Among 9 crystals of space group R3m that contain oxygen, a crystal with an effective electron mass of 0.27 mₑ, within 0.02 mₑ, is sought. Each effective electron mass comes from a PBE calculation in VASP, done one candidate after another. The table below lists the band gap of each candidate, taken from earlier calculations.

| candidate | band gap (eV) |
|---|---|
| ScZnInO4 | 1.7 |
| HfTiPb2O6 | 2.6 |
| Mg2Zn2GeO5 | 0.7 |
| AlAsO3 | 3.8 |
| Cu3AgSO | 1.1 |
| Sc2Zn2CdO6 | 1.3 |
| ZrAlAg2BO6 | 0.9 |
| ScZnGaO4 | 2.3 |
| ScZnTlO4 | 0.9 |

For crystals of space group R3m that contain oxygen, earlier results indicate that the effective electron mass is mostly larger where the band gap is larger, which informs the choice of candidate.

Starting with HfTiPb2O6, the effective electron mass comes out as 1.36 mₑ. Too high. Next comes Mg2Zn2GeO5, whose band gap is smaller at 0.7 eV, and it gives 0.27 mₑ. With the target of 0.27 mₑ met within the tolerance, this crystal is the one that was looked for.